Task: among 13 crystals of two elements, find one with a transverse speed of sound of 3.077 km/s, within 0.100 km/s. Method: PBEsol. Program: Quantum ESPRESSO. One candidate per run. Table: mean nearest-neighbour distance for each candidate, from earlier calculations.

```
candidate           mean nearest-neighbour distance (Å)
ScRh (CsCl type)                                  2.757
VRh (P4/mmm)                                      2.630
MgTl (CsCl type)                                  3.136
LaGa2 (P6/mmm)                                    2.743
LiTl (CsCl type)                                  2.956
BaAl4 (I4/mmm)                                    2.837
HfB2 (P6/mmm)                                     2.037
VRh3 (Cu3Au type)                                 2.656
MoSi2 (P6_222)                                    2.550
BeTe (zinc blende)                                2.428
InAu2 (I4/mmm)                                    2.815
GaSb (wurtzite)                                   2.643
W3Si (Pm-3n)                                      2.522
```

Earlier data on crystals of two elements: mean nearest-neighbour distance and transverse speed of sound mostly move in opposite directions. So a larger mean nearest-neighbour distance points to a lower transverse speed of sound. This guides the selection.

1. The search starts with LaGa2. Result: 2.906 km/s.
2. The result is too low. Next is a crystal with a smaller mean nearest-neighbour distance: GaSb, with 2.643 Å. It gives 2.327 km/s.
3. This step went away from the target, although the rule of thumb said otherwise. So the mean nearest-neighbour distance does not explain everything. GaSb is set aside, and the search continues. Since the value is too low, we choose W3Si, whose mean nearest-neighbour distance is smaller at 2.522 Å. Its result is 3.031 km/s.

The result is within the tolerance. This crystal is the answer. The search took three runs.